This search looks for the pressure at which the lattice parameter c of HfW3Mo2N6 (C2/m) comes to 5.7884 Å, within 0.0010 Å. Each run uses PBE in VASP 6.6.1. Only the values 0, 2, 4 and 6 GPa can be sampled in the calculations.

The first run, at 4 GPa, gives 5.7713 Å. The value so far is too low. We know that pressure usually shortens the lattice parameters. The next run therefore used 0 GPa. It gave 5.7881 Å. This is within the tolerance of the target. The search ends here.